For ScInO3 (R-3), the biaxial strain in the (0001) plane is sought at which the minimum direct gap comes to 4.530 eV, within 0.010 eV. Each run is a calculation with HSE06 in VASP. Prior to these calculations, all structures were relaxed with PBEsol. The set of settings at which calculations were possible is limited to -1, -0.5, 0, +0.5 and +1 %.

A first run is made at 0 %, giving 4.615 eV. The result exceeds the target, but one run alone does not show which way to move. A second run at +1 % gives 4.505 eV.

With the target bracketed by the runs at 0 % and +1 %, the next calculation is made at +0.5 %, within that interval, yielding 4.562 eV. No setting satisfies the requirement. The target, 4.530 eV, falls between the results obtained with the neighbouring settings +0.5 % and +1 %, and neither is within the tolerance. Setting +1 % comes nearest, with 4.505 eV. Interpolating linearly between the two gives approximately +0.78 %.